In this part we want to find which of 11 crystals of three elements has an electronic permittivity of 4.8, within 0.2. The electronic permittivity is calculated for one candidate at a time with PBE in the unnamed plane-wave code. For the crystal structures we relied on a previous relaxation done with PBEsol.

From earlier calculations we already know the minimum direct gap for every candidate. These values are shown here:

```json
[
  {"candidate": "ScGaN2 (R-3m)", "minimum direct gap (eV)": 2.89},
  {"candidate": "Na6S5O (P31m)", "minimum direct gap (eV)": 1.31},
  {"candidate": "Si3GeO8 (C2/m)", "minimum direct gap (eV)": 3.90},
  {"candidate": "MgGeO3 (R-3)", "minimum direct gap (eV)": 4.14},
  {"candidate": "Ag2SO4 (Fddd)", "minimum direct gap (eV)": 1.49},
  {"candidate": "MgTiO3 (R-3)", "minimum direct gap (eV)": 3.66},
  {"candidate": "ScAlN2 (R-3m)", "minimum direct gap (eV)": 2.57},
  {"candidate": "Li2SO4 (Fddd)", "minimum direct gap (eV)": 6.30},
  {"candidate": "Na2CO3 (C2/m)", "minimum direct gap (eV)": 4.14},
  {"candidate": "Na2SO4 (Fddd)", "minimum direct gap (eV)": 5.23},
  {"candidate": "TiSi2O6 (C2)", "minimum direct gap (eV)": 4.37}
]
```

To pick candidates, we used a trend from earlier results for crystals of three elements. There, a larger minimum direct gap mostly comes with a lower electronic permittivity.

The first candidate is MgGeO3, and its electronic permittivity comes out as 3.6. This is too low, so next we tried a crystal with a smaller minimum direct gap: MgTiO3, whose minimum direct gap is 3.66 eV. It gives 4.7. Since this is within the tolerance of the target, we can stop here.